**The biaxial strain in the (0001) plane at which ZrSeS (P3m1) reaches the wanted band gap**

The band gap of ZrSeS (P3m1) should come to 1.47 eV, within 0.01 eV. I searched for the biaxial strain in the (0001) plane that does this, using HSE12s in VASP 6.6.1. All crystal structures come from an earlier relaxation with r2SCAN+D3(BJ). The calculations can only be done at 0, +1, +2 and +3 %, so those are the values to pick from.

At 0 %, the result was 1.34 eV. Since the first setting sits at the edge of the range and fell short, only one direction is open. I ran +1 % next. The result is 1.42 eV. Drawing a straight line through the last two points gives about +1.6 %. The closest I could run was +2 %, which gave 1.47 eV. This lies within the tolerance of the target. The search took three runs.